**Biaxial strain in the (111) plane as a control on the minimum direct gap of SiPbO3 (cubic perovskite)**

I sought the biaxial strain in the (111) plane at which the minimum direct gap of SiPbO3 (cubic perovskite) comes to 4.312 eV with a tolerance of 0.004 eV, running HSE06@PBE calculations in GPAW at several settings. The geometries come from an earlier relaxation with PBE. The available data are limited to the settings -1.6, -0.8, 0, +0.8 and +1.6 %.

The run at 0 %, with which I began, gives 4.275 eV.

That is too low, but from one point alone I cannot tell which direction raises it. I therefore tried −1.6 % and obtained 4.227 eV.

From the last two runs, a linear estimate puts the target at roughly +1.23 %. At +1.6 %, the nearest available setting, the result is 4.310 eV.

That is close enough to 4.312 eV, and the search is complete.